Target volume per atom of Cd2BrCl3 (P3m1) reached through the share of Cd replaced by Zn

Calculations with PET-MAD-S 1.6+D3(BJ) in UPET 0.3.1 are used to find the share of Cd replaced by Zn at which Cd2BrCl3 (P3m1) has a volume per atom of 25.683 Å³, to within 0.200 Å³. No settings other than 0, 25, 50, 75 and 100 % were considered in the runs.

The first calculation, at 100 %, results in 21.888 Å³. The first run was made at the extreme setting and gave a value that is too low, so only settings on one side remain. The next run, at 50 %, gives 23.732 Å³.

The change was in the right direction but too small. A run further on, at 0 %, gives 25.644 Å³. This is within the tolerance, and the search is ended.

The runs are summarised in the following table, in the order in which they were carried out.

```
share replaced (%)  volume per atom (Å³)
100                               21.888
50                                23.732
0                                 25.644
```